Runs with PBEsol in GPAW are used to locate the share of K replaced by Na at which the formation energy of KHS (Pmc2_1) equals −0.7551 eV/atom, within 0.0030 eV/atom. The calculations can be done at 0, 25, 75 and 100 % and at no other settings.

At 100 % the first run gives −0.7032 eV/atom. The starting setting was the end of the available range, and its value was too high. The search can move in one direction only. Next: 25 %, giving −0.7380 eV/atom. Not yet far enough. Continuing in the same direction to 0 % gives −0.7559 eV/atom. That meets the target −0.7551 eV/atom within tolerance. Search stopped after three runs.